Among 13 films with (11-20) faces, we want the one whose surface energy lies within 0.1 J/m² of 2.7 J/m². We calculate the surface energy for one candidate at a time with PET-MAD-S 1.6, using UPET. For each candidate we already have the mean nearest-neighbour distance from previous calculations, as listed here:

| candidate | crystal structure | film | mean nearest-neighbour distance (Å) |
|---|---|---|---|
| MgZnTe2(11-20) | P3m1 | 8.8 Å | 2.644 |
| NaInSe2(11-20) | R-3m | 9.9 Å | 2.707 |
| In2SbP(11-20) | R3m | 4.4 Å | 2.577 |
| Rh(11-20) | hcp | 6.8 Å | 2.583 |
| Al2AsP(11-20) | P3m1 | 11.8 Å | 2.368 |
| GaInP2(11-20) | R3m | 4.0 Å | 2.349 |
| KHgAs(11-20) | P6_3/mmc | 9.0 Å | 2.790 |
| Ti2C(11-20) | R-3m | 6.2 Å | 2.044 |
| Sc3AlN4(11-20) | R-3m | 6.2 Å | 1.999 |
| AlGa2SbAs2(11-20) | P3m1 | 6.2 Å | 2.473 |
| NbP(11-20) | WC type | 8.3 Å | 2.497 |
| NbMoN2(11-20) | P-6m2 | 5.8 Å | 2.089 |
| BaSi2(11-20) | P6/mmm | 8.2 Å | 2.739 |

Among films with (11-20) faces, a larger mean nearest-neighbour distance has mostly gone with a lower surface energy in earlier results, and this guides which candidate to try next. Starting with AlGa2SbAs2(11-20), we obtain 0.7 J/m². Since the value is too low, the next choice is Sc3AlN4(11-20), whose mean nearest-neighbour distance of 1.999 Å is smaller. It yields 2.7 J/m². That meets the requirement, and this crystal is the one the search was after. The search took two runs.